Search log for Ba3SrTa2O9 (P6_3/mmc): which biaxial strain in the (10-10) plane gives a volume per atom of 15.65 Å³, with a tolerance of 0.02 Å³? Each point is a PET-OMAD-S+D3(BJ) calculation in UPET. Of all possible settings, only -2.4, -1.6, -0.8 and 0 % can be used in a run.

A first run is made at 0 % and gives 15.97 Å³. Current result is too high, and stretching a crystal usually gives it more volume. That points to -0.8 %, which comes out at 15.82 Å³. The target should fall at about -1.71 %, going by a straight line through the last two runs. -1.6 % is the nearest available choice and gives 15.66 Å³. That is within tolerance, so the search stops here.